## Matching a required bulk modulus within crystals of three elements

Target: bulk modulus of 139.13 GPa (tolerance 8.00 GPa). Candidates: 14 crystals of three elements. Method: PET-OMAD-S, UPET 0.3.1, one candidate per run.

Values of the mean nearest-neighbour distance, known from earlier calculations, are:

```
candidate,structure,mean nearest-neighbour distance (Å)
La3TeS2,I4/mmm,2.915
Ge2PbC,P-6m2,2.173
Lu2HfB6,R-3m,2.056
Nb3B2C,Amm2,1.963
ScNbSi2,Pmc2_1,2.524
Nb2AsC,P6_3/mmc,2.325
Zr2Hf3N5,C2/m,2.237
LuCuS2,P3m1,2.362
Ta2MoO8,Cmmm,1.919
Ta5NbN3,Cm,2.136
In5Sb2As3,I-4m2,2.700
Cu2AuSn,Ama2,2.611
BaHfPt2,Amm2,2.792
NbVC2,Fd-3m,2.122
```

For crystals of three elements, earlier results indicate that the bulk modulus is mostly lower where the mean nearest-neighbour distance is larger. Candidates are selected accordingly.

The first candidate is Nb2AsC. Its bulk modulus is 205.42 GPa.

This is too high, so a crystal with a larger mean nearest-neighbour distance is next: ScNbSi2, with 2.524 Å. It gives 137.63 GPa.

With 137.63 GPa, ScNbSi2 meets the target of 139.13 GPa after two runs.